### Crystals of the CsCl type screened for degree of spin polarisation near the Fermi level

Target: a degree of spin polarisation near the Fermi level of 63.4 %, within 3.0 %. Candidates: 10 crystals of the CsCl type. Method: PBE in CP2K, one candidate per run.

Values of mean nearest-neighbour distance for each candidate, from earlier calculations, are listed below.

| candidate | mean nearest-neighbour distance (Å) |
|---|---|
| MnCo | 2.4699 |
| MnAu | 2.7945 |
| CoPt | 2.6159 |
| TiCo | 2.5697 |
| FeNi | 2.4762 |
| RuRe | 2.6720 |
| MnCd | 2.8821 |
| RuMo | 2.7022 |
| FeRh | 2.6130 |
| ZrCu | 2.8351 |

For crystals of the CsCl type, earlier results indicate that a larger mean nearest-neighbour distance mostly goes with a lower degree of spin polarisation near the Fermi level. The next candidate is chosen on this basis.

1. MnCd is calculated first and gives 59.5 %.
2. The result falls short of the target. The next candidate has a smaller mean nearest-neighbour distance: ZrCu (2.8351 Å), which gives 7.7 %.
3. With ZrCu the deviation increased, against the expected trend. The mean nearest-neighbour distance alone does not account for the result, so further runs follow. Since the value is below the target, TiCo is chosen next for its smaller mean nearest-neighbour distance of 2.5697 Å. It yields 63.5 %.

This crystal is the one sought, and the search ends.